The aim is to find the biaxial strain in its plane at which the mean nearest-neighbour distance of MoTeSe (single layer) reaches 2.618 Å, within 0.001 Å, using Stillinger-Weber calculations in LAMMPS 22 Jul 2025. For now, the runs are limited to the settings 0, +0.5, +1 and +1.5 %.

Starting at 0 %, the calculation gives 2.611 Å. The value so far is too low. Because stretching a crystal usually moves its atoms apart, the next run uses +0.5 %, which gives 2.618 Å. That is close enough to 2.618 Å, and the search stops after two runs.